At which pressure does the band gap of SnSiO4 (Pmmm) reach 1.757 eV, within 0.050 eV? I ran PBE+D3(BJ) calculations in SIESTA to find out. The crystal structures were relaxed with PBE beforehand. For this check, the available settings are 0, 5, 10 and 20 GPa, so the answer has to come from one of those.

Starting at 0 GPa gives 1.254 eV.

The value from the first run is too low, and that run used the end setting of the range. So the only settings worth trying are on the opposite side. With 10 GPa the result is 1.751 eV. That meets the target of 1.757 eV within the tolerance. The search is finished.